Matching a desired transverse speed of sound across crystals that contain cobalt

The question here is which of 12 crystals that contain cobalt has a transverse speed of sound of 2.46 km/s, within 0.06 km/s, with the transverse speed of sound calculated for one candidate at a time at the SevenNet-l3i5 level in SevenNet 0.13.0.

The following table records the mean atomic mass, already known for every candidate.

| candidate | mean atomic mass (u) |
|---|---|
| TiV3CoPd3Si4 (Pm) | 58 |
| ZnAlFe2Co4 (P4/nmm) | 55 |
| Co2NiPtSi8 (R3m) | 50 |
| MnCo5Pt2 (I4/mmm) | 92 |
| FeCoNiPd (P2/m) | 70 |
| TiCo6Si6 (P6/mmm) | 44 |
| CoPdSi (P6_3/mmc) | 64 |
| La2In8Co (P4/mmm) | 114 |
| Mn3Co2Pt5 (P2/m) | 126 |
| Sc2NbCoO6 (C2/m) | 34 |
| Cr2FeCoMo2B4 (P2/m) | 45 |
| Al2Co2Pt (I4/mmm) | 73 |

Earlier results for crystals that contain cobalt point to a common trend: where the mean atomic mass is higher, the transverse speed of sound is mostly lower. This relation guided the choice of candidates.

The search starts with TiV3CoPd3Si4, for which the calculation gives 2.86 km/s.

Because the last value is too high, Al2Co2Pt is chosen next for its higher mean atomic mass of 73 u, yielding 2.45 km/s.

As this result meets the target within the tolerance, this crystal is the one being looked for, and the search was complete after two runs.